## Adjusting the biaxial strain in the (0001) plane until WMoN2 (P-3m1) has the required density

Which biaxial strain in the (0001) plane puts the density of WMoN2 (P-3m1) at 13.11 g/cm³, within 0.02 g/cm³? Calculations with PBEsol in VASP settle it. Runs are only available at -1, -0.5, 0, +0.5 and +1 %.

A first run at 0 % gives 12.92 g/cm³.

So far the result is too low. Because stretching a crystal usually lowers its density, the setting moves to −1 %, which gives 13.10 g/cm³. That meets the target of 13.11 g/cm³ within the tolerance, so no further runs are needed.